Using r2SCAN in the unnamed code, runs at several settings of the pressure are made until the lattice parameter c of Ti2Pb2P3Cl3 (P-6m2) lies within 0.002 Å of 6.014 Å. The available settings are limited to 0, 0.5, 1 and 1.5 GPa.

A first calculation at 0 GPa gives 6.027 Å.

The value so far is too high. Since pressure usually shortens the lattice parameters, the next setting is 1 GPa, which gives 6.003 Å.

A straight line through the last two runs reaches the target at about 0.54 GPa. The nearest available setting is 0.5 GPa, which gives 6.015 Å.

This run is within the tolerance, and the search concludes after three runs.

The complete sequence of runs described above is given in the following table.

| pressure (GPa) | c (Å) |
|---|---|
| 0 | 6.027 |
| 1 | 6.003 |
| 0.5 | 6.015 |